# Finding the biaxial strain in the (10-10) plane at which ZnGeN2 (P3m1) reaches a target volume per atom

Calculations with PBE in VASP 6.6.1 were used to determine the biaxial strain in the (10-10) plane at which ZnGeN2 (P3m1) attains a volume per atom of 12.111 Å³, within 0.020 Å³. Only the settings 0, +0.8, +1.6 and +2.4 % are accessible in the present set of runs.

The first run, at 0 %, gives 11.985 Å³. At this stage the result was too low. It is known that stretching a crystal usually gives it more volume, so +0.8 % was chosen next, giving 12.112 Å³. Since this result is within the tolerance, no further runs were needed. In total, the search took two runs. A value of exactly 12.111 Å³ corresponds, by interpolation, to roughly +0.794 %.